The aim is to find the pressure at which the change in volume per atom of Ta3Ru5W2 (P2/m) reaches -4.09 %, within 0.20 %. Calculations with PBE in VASP answer this. Only the settings 4, 8, 12 and 16 GPa were available for the runs.

The first run, at 16 GPa, gives -5.16 %.
Since the first setting lies at one end of the range, a result that is too low leaves only one side open. The search moves to 8 GPa. This run gives -2.76 %.
The last two runs suggest, on a straight line, a setting of about 12.4 GPa. The closest available choice is 12 GPa, which gives -4.00 %.
The result is within the tolerance. No further runs are needed.

The table below lists all runs described above, in the order in which they were made.

```
pressure (GPa),change in volume (%)
16,-5.16
8,-2.76
12,-4.00
```